## Share of Ca replaced by Pb required for a target entropy at 298 K in CaF2 (fluorite)

The share of Ca replaced by Pb at which the entropy at 298 K of CaF2 (fluorite) reaches 27.7 J/(K·mol of atoms), within 0.7 J/(K·mol of atoms), is sought by calculations with r2SCAN in VASP. Only the settings 0, 25, 50, 75 and 100 % are available for runs.

A first run is made at 0 % and gives 22.0 J/(K·mol of atoms).

The first run was made at one end of the available settings, and its value was too low. Only settings on one side remain, so 50 % was run next. It gave 29.1 J/(K·mol of atoms).

Since the target falls between the values at 0 % and 50 %, the next run is made at 25 %, between them. It gives 25.6 J/(K·mol of atoms).

27.7 J/(K·mol of atoms) is bracketed by the results for 25 % and 50 %, two neighbouring settings, but neither result is within the tolerance, so no setting is found. The nearest result, 29.1 J/(K·mol of atoms), was obtained for 50 %. Interpolation along a straight line between the two gives about 40 %.

All runs described above are listed below in the order in which they were made.

```
share replaced (%)  entropy at 298 K (J/(K·mol of atoms))
0                                                    22.0
50                                                   29.1
25                                                   25.6
```